At what pressure does the change in volume per atom of YTaO4 (P-4m2) come to −1.1 %, within 0.1 %? This is settled by calculations with SevenNet using SevenNet-l3i5. Only the settings 1.5, 3, 4.5 and 6 GPa are accessible to the calculations, which restricts the comparison to these points.

The first run, at 4.5 GPa, gives −2.9 %. Being too low, the value calls for a second run to find the direction, and at 1.5 GPa this yields −1.1 %. The result is therefore close enough to the target, and the search concluded after two runs.